## The density of ZrIr2 (cubic Laves) as a function of pressure

At what pressure does the density of ZrIr2 (cubic Laves) reach 15.98 g/cm³ within 0.01 g/cm³? Runs with PBEsol in the unnamed plane-wave code settle this. Calculations are available only at -2, 0, 0.3, 0.7, 1.5, 3, 5, 7.5 and 10 GPa, so the answer must be chosen from these settings.

Starting at 0 GPa gives 15.94 g/cm³. It is known that pressure raises the density. The present value is too low, so the search moves to 0.3 GPa and obtains 15.95 g/cm³. From a linear estimate based on the last two runs, the target should lie near 1.20 GPa. The run at 1.5 GPa, the nearest available setting, gives 16.02 g/cm³. A linear estimate places the target at about 0.81 GPa. At 0.7 GPa, the nearest available setting, the result is 15.98 g/cm³. This meets the target of 15.98 g/cm³ within the tolerance, and no further runs are needed.